I searched for the number of layers that gave CdCl2 (R-3m) a minimum direct gap of 3.66 eV within 0.02 eV, calculating each setting with PBE+D3(BJ) in VASP. Runs were possible at 1, 2, 3 and 5 layers and at no other settings.

The first run, at 5 layers, gave 3.60 eV. The result from the first run, made at an end setting, was too low. Because no setting existed past that end, the search could only continue in one direction, and 2 layers gave 3.75 eV.

The target lay between the results at 2 layers and 5 layers, so the next run was at 3 layers, between the two. It gave 3.67 eV. This was within tolerance. The run at 3 layers gave 3.67 eV, close enough to 3.66 eV, and the search took three runs.